Question: which of 8 crystals of two elements reaches a band gap of 3.865 eV, within 0.100 eV? I compute candidates one by one using GLLB-SC in GPAW 26.7.0. The crystal structures were relaxed beforehand with r2SCAN+rVV10. The mean atomic mass is already known for each candidate, as listed below.

| candidate | structure | mean atomic mass (u) |
|---|---|---|
| WTe2 | P6_3/mmc | 146.3 |
| ZrI2 | Pmn2_1 | 115.0 |
| PbTe | Cmcm | 167.4 |
| B2O3 | R-3c | 13.9 |
| PbO | Pbcm | 111.6 |
| B2Se3 | R-3c | 51.7 |
| SnSe | Pnma | 98.8 |
| GeH | P-3m1 | 36.8 |

Within crystals of two elements, earlier results link a higher mean atomic mass to a smaller band gap in most cases. I let this steer the search.

My first run is for B2O3. The band gap is 8.804 eV. That is too high, so I turn to a crystal with a higher mean atomic mass: PbO, at 111.6 u. It gives 3.849 eV. This is the crystal I was looking for, so the search ends here.